Runs with PBEsol in VASP were used to locate the pressure at which the mean nearest-neighbour distance of SnPb2Se3 (I4/mmm) equals 2.96 Å to within 0.01 Å. The set of possible settings is fixed: 0, 1, 2 and 4 GPa.

At 0 GPa, the first calculation gives 3.00 Å. So far the value is too high. The next setting follows from the fact that pressure usually brings the atoms closer together, which points to 2 GPa. Its result is 2.96 Å. That result is within the tolerance of the target, which ends the search.